# Screening crystals that contain aluminium by band gap

Which of 16 crystals that contain aluminium has a band gap of 3.44 eV, within 0.10 eV? To find out, I calculated the band gap with PBEsol+D3(BJ) in GPAW for one candidate after another. I took the crystal structures as relaxed with r2SCAN and did not relax them again. For all candidates the mean atomic mass was known beforehand, as listed here.

```
candidate	structure	mean atomic mass (u)
Al6As5P	P3m1	47.3
Sr2AlGaGe2	Pmm2	69.5
Al3As2P	I-4m2	43.6
ZnAl4CdSe8	C2	65.5
LaAlO3	cubic perovskite	42.8
Al2Tl2SbAsP2	Pm	90.2
Mg2AlGaAu4	P-3m1	116.6
Al2GaBiAs2	P3m1	80.4
Al2In2Sb3As	Pmm2	90.5
AlN	rock salt	20.5
Al2InP3	P3m1	43.6
AlGa2In2P5	C2	55.1
Al4GaSb5	I-4	78.6
Al8Sb3As3P2	P3m1	54.2
AlGa2In2P5	I-4m2	55.1
AlIn5N6	P31m	57.1
```

In my earlier results for crystals that contain aluminium, those with a higher mean atomic mass mostly have a smaller band gap. I used this to guide the choice, but only within crystals that contain aluminium.

1. The first candidate was Al2Tl2SbAsP2. Its band gap came out as 0.00 eV.
2. Too low. I picked LaAlO3 next, with a lower mean atomic mass of 42.8 u, and obtained 3.42 eV.

With this result within the tolerance, the search is over after two runs, and this is the crystal I was after.